The aim is to find, among 11 films that contain sodium, one with a surface energy of 1.030 J/m² within 0.040 J/m². Candidates are calculated one by one using SevenNet-0 in SevenNet 0.13.0. For reference, the table below lists the mean nearest-neighbour distance of every candidate, taken from earlier calculations.

```
candidate,crystal structure,film,mean nearest-neighbour distance (Å)
Na2ZnGeO4(010),C222_1,7.7 Å,1.9033
NaSb(001),P2_1/c,11.0 Å,3.0675
NaBiTeSe(11-20),R3m,6.5 Å,2.8937
NaSrP(10-10),P-62m,6.7 Å,2.8909
NaTiO2(11-20),R-3m,7.5 Å,2.0683
Na2MnCl4(010),Pbam,18.1 Å,2.5944
NaNiO2(100),C2/m,5.0 Å,1.9419
NaBiF6(001),Fm-3m,4.3 Å,2.0736
NaBiO3(11-20),R-3,5.6 Å,2.1216
NaGdSeS(11-20),R3m,4.1 Å,2.6672
Na3BiO4(010),P2/c,13.4 Å,2.2155
```

The choice of candidate is guided by earlier results for films that contain sodium: in these, the mean nearest-neighbour distance and surface energy mostly move in opposite directions, so a larger mean nearest-neighbour distance points to a lower surface energy.

The first candidate is NaBiO3(11-20), with a calculated surface energy of 0.675 J/m².

Since the value is too low, Na2ZnGeO4(010) is tried next because of its smaller mean nearest-neighbour distance of 1.9033 Å. Its result is 1.036 J/m².

The value is close enough to 1.030 J/m², so this is the crystal required.